Calculations with MACE-MPA-0 in MACE are used to determine the strain along [100] under uniaxial stress at which the transverse strain of Al4CuAu (Cccm) equals -0.3 %, within 0.1 %. Calculations are available only at the following settings: -2.4, -1.2, +1.2 and +2.4 %.

A first calculation at +2.4 % gives -0.7 %. It is known that a crystal that is stretched in one direction usually shrinks across it. As the value was too low, the search moved to -1.2 %, and the result was 0.3 %. From a straight line through the two latest runs, the target lies at about +1.0 %. The nearest setting available is +1.2 %. It gives -0.3 %. The deviation from the target is within the tolerance. The search therefore ends.